# Searching over share of As replaced by P for a target Young's modulus in InAs (zinc blende)

At which share of As replaced by P does the Young's modulus of InAs (zinc blende) come to 36 GPa, within 2 GPa? I answered this with GFN1-xTB calculations in tblite 0.8.0. The available settings are 0, 25, 50, 75 and 100 %. No runs are possible between or beyond these values.

I started at 0 %, which gave 30 GPa. Starting from the extreme setting gave a result below the target, so there was only one direction left to go. I moved to 50 %, and the result was 46 GPa. A straight line through the last two runs reaches the target at about 19 %. The nearest setting available is 25 %, and it gave 35 GPa. The value of 35 GPa at 25 % is close enough to 36 GPa. In total I needed three runs.

I collect all the runs from this section in the following table, in the order in which they were made.

| share replaced (%) | Young's modulus (GPa) |
|---|---|
| 0 | 30 |
| 50 | 46 |
| 25 | 35 |